Biaxial strain in the (100) plane required for a given strain normal to the plane in BaTi2PbO6 (Pmm2)

Target: strain normal to the plane of BaTi2PbO6 (Pmm2) equal to −2.13 %, within 0.20 %. The biaxial strain in the (100) plane needed is found from PBE calculations in GPAW 26.7.0. Only the settings -3, -1.5, +1.5 and +3 % are available for calculation.

The search begins at +1.5 %, which gives −1.07 %. Because a crystal that is stretched in a plane usually gets thinner across it, and the value obtained so far is too high, the search was moved to +3 %. This run gave −2.07 %. This falls within the tolerance, so no further settings were tried.